Which share of Sr replaced by Ag gives Sr (fcc) a bulk modulus of 32 GPa, within 5 GPa? Runs with PBEsol in VASP settle it. The search is limited to 0, 25, 50, 75 and 100 %, as runs at other settings are not possible.

At 100 % the result is 119 GPa. Starting at the extreme setting left a value that is too high. Every remaining setting lies on one side. The next run uses 50 % and gives 33 GPa. The result lies within the tolerance, so no further run is needed.